## A search over the biaxial strain in the (001) plane for a chosen band gap of GeSnSeS3 (P1)

For GeSnSeS3 (P1), the goal is a band gap of 2.382 eV within 0.004 eV, and r2SCAN calculations in the unnamed code are used to find the biaxial strain in the (001) plane that achieves it. Because the runs could be performed only at -1.5, 0, +1.5 and +3 %, the search for the wanted value is restricted to these settings.

At 0 %, the initial run gives 2.333 eV. Since the value is too low and one point gives no direction, we try +3 % next, which yields 2.384 eV. This lies within the tolerance, so the search ends here.